Data on Ta3VSe10 (Amm2): minimum direct gap versus pressure

Calculations with r2SCAN in VASP were used to determine at which pressure the minimum direct gap of Ta3VSe10 (Amm2) comes to 0.33 eV, within 0.01 eV. Runs are available at 0, 0.5, 1 and 1.5 GPa and at no other settings, which means the setting in question can only be one of these.

A first calculation at 0.5 GPa yields 0.43 eV.

This is too high, and since one run alone does not show which way to go, a second run is made at 1.5 GPa, giving 0.34 eV. The result is within the tolerance of the target, which concludes the search.